### Selection of a crystal with a target band gap from films that contain zinc

The question addressed here is which of 15 films that contain zinc has a band gap of 3.121 eV, within 0.100 eV. The band gap is calculated with PBEsol in the unnamed plane-wave code, one candidate at a time.

For each candidate, the mean nearest-neighbour distance has been obtained in earlier calculations. These values are as follows.

```
candidate         crystal structure                     film  mean nearest-neighbour distance (Å)
MgZn4Te5(11-20)                 R3m                    8.7 Å                               2.6035
MgZn3O4(11-20)                  R3m                    6.4 Å                               1.8979
MgZn4SeS4(11-20)                R3m                    3.9 Å                               2.2600
ZnSiSb2(11-20)                  R3m                    4.3 Å                               2.5173
Zn2BeSe2S(11-20)               P3m1                    5.7 Å                               2.2338
Mg4ZnO5(010)                   Immm                    6.3 Å                               2.0973
ZnCdTe2(010)                     Cm                   11.1 Å                               2.6474
ZnAl4Ni(100)                   I422                    9.1 Å                               2.4227
CaZnBiF(100)                 P4/nmm                    6.3 Å                               2.4492
Zn4Se3S(11-20)                  R3m                    9.8 Å                               2.3558
TiZnO3(0001)                    R-3                    9.2 Å                               1.8843
MgZn4O5(100)                    I-4                   10.8 Å                               1.9325
ZnHgSe2(100)                      –  11 Å, Se at the surface                               2.4503
Zn2Al7(10-10)                 P-31m                   16.9 Å                               2.7418
SrCaZn4P4(010)                 C2/m                    8.0 Å                               2.4724
```

Among films that contain zinc, a larger mean nearest-neighbour distance has mostly gone with a smaller band gap in earlier results, and the search makes use of this. For CaZnBiF(100), the first candidate, the calculated band gap is 0.000 eV. With the value too low, TiZnO3(0001) is chosen next for its smaller mean nearest-neighbour distance of 1.8843 Å. Its result is 3.176 eV. The result matches the target of 3.121 eV, so this is the crystal that was looked for.